**Searching crystals of space group Fm-3m that contain iodine for a target minimum direct gap**

The runs below search 9 crystals of space group Fm-3m that contain iodine for one with a minimum direct gap of 0.23 eV, within 0.05 eV. Candidates are taken in turn, and each is calculated with PBEsol in FLEUR. Structural relaxation was done in a separate, earlier step with r2SCAN, and the values here were computed on the resulting structures.

The following table lists the candidates together with their mean atomic masses, which were available beforehand.

| candidate | mean atomic mass (u) |
|---|---|
| LaI3 | 130 |
| Cs2PtI6 | 136 |
| Rb2PtI6 | 125 |
| Cs2KInI6 | 118 |
| Cs2TeI6 | 128 |
| Cs2HfI6 | 134 |
| K2PtI6 | 115 |
| Na2PtI6 | 111 |
| Rb2TeI6 | 118 |

For crystals of space group Fm-3m that contain iodine, earlier results show that the mean atomic mass and the minimum direct gap mostly rise together, with a higher mean atomic mass usually meaning a larger minimum direct gap. This pattern guided which candidates were tried.

1. The search starts with Cs2PtI6, whose minimum direct gap comes out at 0.54 eV.
2. To bring the value down, the search turns to Cs2HfI6, which has a lower mean atomic mass of 134 u. Its result is 2.14 eV.
3. The result for Cs2HfI6 moved away from the target, against the rule of thumb, which shows that the mean atomic mass is not all that matters. The search continues from here. Being above the target, this calls for a lower mean atomic mass. The next candidate is therefore Na2PtI6, whose mean atomic mass of 111 u leads to 0.20 eV.

This crystal is therefore the one the search was looking for, found after three runs.